At which strain along [111] under uniaxial stress does the phonon-limited electron mobility at 300 K across the stress of AlAs (zinc blende) reach 367.3 cm²/(V s), within 4.0 cm²/(V s)? Calculations with PBEsol in Quantum ESPRESSO answer this. The mobility also draws on other calculations: HSE06 bands from VASP, and GGA electron–phonon couplings from Quantum ESPRESSO. Runs could be performed at 0, +0.75, +1.5 and +2.25 % and at no other settings.

A first calculation at +0.75 % gives 428.0 cm²/(V s). Since the value is too high and a single run gives no direction, a second one follows at +1.5 %, yielding 400.9 cm²/(V s). The last two runs, joined by a straight line, point to about +2.43 %. The closest available setting, +2.25 %, gives 369.0 cm²/(V s). Since this is within the tolerance of the target value, the search was complete after three runs.